**Finding the strain along [100] under uniaxial stress at which GaInS3 (Cmc2_1) attains a chosen band gap**

Using PBE0-1/3 in the unnamed plane-wave code, I searched for the strain along [100] under uniaxial stress at which the calculated band gap of GaInS3 (Cmc2_1) equals 4.123 eV to within 0.009 eV. For the geometries, I used structures relaxed beforehand with a different method, r2SCAN+D3(BJ). Calculations can be carried out only at the following settings: -3, -2, -1 and 0 %.

My first run used 0 % and gave a value of 4.053 eV. My first run, at an end of the range of settings, fell short of the target. With every remaining setting on one side of it, I continued with -1 % and obtained 4.105 eV. The last step moved in the right direction but not far enough, so I went on to -3 %, which gave 4.191 eV. Because the target lies between what I obtained at -3 % and at -1 %, the intermediate setting -2 % came next, giving 4.151 eV. Neither -2 % nor -1 % brought the result within the tolerance, although these adjacent settings bracket the target of 4.123 eV. The best of the two is -1 %, at 4.105 eV. By linear interpolation, the target would be met at approximately -1.4 %.